At which share of F replaced by H does CaF2 (fluorite) have a median optical transition energy of 7.061 eV? A deviation of up to 0.200 eV is accepted. The search uses r2SCAN calculations run in VASP 6.6.1. No runs can be made at settings other than 0, 37.5, 50, 87.5 and 100 %.

Run 1: 100 %. Result: 6.744 eV. Step one took the extreme setting. The value came out too low. This leaves settings on a single side. 50 % is chosen next. The result is 9.300 eV.

The target is enclosed by the runs at 50 % and 100 %. The next run is placed at 87.5 %. The result is 7.146 eV. This value is within the tolerance around the target of 7.061 eV. The search is complete after three runs.